Among 9 crystals of space group Pm-3m, we seek a crystal whose volume per atom equals 21.92 Å³ to within 0.80 Å³. Candidates are calculated one after the other with PW91, using GPAW 26.7.0.

The following table lists the candidates together with the mean atomic mass of each, already known.

```
candidate,mean atomic mass (u)
Lu4Se3S,121.11
Pb4TeS3,131.57
Zr3NbC4,51.83
Pb4Te3S,155.46
Zr3VC4,46.58
Pb4Te3Se,161.32
MgZn3O4,35.56
Zr4Se3S,79.23
Na4HF3,18.75
```

The selection relies on a trend found earlier for crystals of space group Pm-3m: a higher mean atomic mass mostly accompanies a larger volume per atom.

Na4HF3 is calculated first and gives 13.00 Å³.

Being below the target, the result points to a crystal with a higher mean atomic mass. For Zr4Se3S, with 79.23 u, the calculation gives 19.91 Å³.

Too low a result calls for a higher mean atomic mass. The candidate Lu4Se3S, at 121.11 u, gives 21.67 Å³.

Since this crystal matches the target of 21.92 Å³, the search concludes with it.